## A step-by-step search among crystals that contain germanium for a target density

The target is a density of 11.155 g/cm³, with a tolerance of 0.200 g/cm³. There are 12 crystals that contain germanium to choose from. We calculate them one at a time, with PET-OMat-S in UPET. The table below lists the mean atomic mass of every candidate. These values are already known.

```
candidate      structure  mean atomic mass (u)
LaCeFe2Ge2          P4mm                    89
Ga2FeMoGe2         P-4m2                    73
Ge2Sn3                Cm                   100
CaTi2GeO6          Fm-3m                    30
Si9Ge2Sn3            R3m                    54
Si3Ge2Sn3C4           Cm                    53
SiGe7              P-43m                    67
Ni2PdPtGe4            Pm                    89
SiGeSn2               Pm                    85
Ge2Sn2TeS3          Pmmm                    76
YRe2GeC             Cmcm                   109
ZrHfTi2Si6Ge2         C2                    57
```

Here is a useful pattern from earlier results. Among crystals that contain germanium, the density is mostly higher when the mean atomic mass is higher. This guides the search. First we calculate SiGe7. The result is 4.755 g/cm³. The result is below what we want. We turn to YRe2GeC, which has a higher mean atomic mass of 109 u. Its calculation gives 11.124 g/cm³. That is a match. The crystal meets the target of 11.155 g/cm³, and the search ends after two runs.